Task: find which of 14 crystals that contain tungsten had a density of 4.4 g/cm³, within 0.6 g/cm³. The density was calculated with SCAN in VASP 6.6.1, one candidate at a time. Candidates, with their mean atomic mass already known:

| candidate | structure | mean atomic mass (u) |
|---|---|---|
| NiWPb2O6 | Fm-3m | 75.3 |
| Ba2CaWO6 | I4/m | 59.5 |
| WC | WC type | 97.9 |
| TaW4 | R-3m | 183.3 |
| TiWO5 | I4mm | 44.5 |
| WMo2 | CdI2 type | 125.2 |
| WSe3 | P-42_1m | 105.2 |
| Ba2MgWO6 | Fm-3m | 57.9 |
| TaW | Cmme | 182.4 |
| ReW4 | R-3m | 184.3 |
| Ta2WMoSi8 | Cmm2 | 72.2 |
| W4Mo | R-3m | 166.3 |
| WMo | Ama2 | 139.9 |
| RuW | WC type | 142.5 |

Among crystals that contain tungsten, a higher mean atomic mass had mostly gone with a higher density in earlier results. The search was steered by this.

Started with WC, which gave 15.8 g/cm³.

Result too high. Moved to a lower mean atomic mass with TiWO5 (44.5 u): 4.3 g/cm³.

The value fell within the tolerance, so the search ended with this crystal.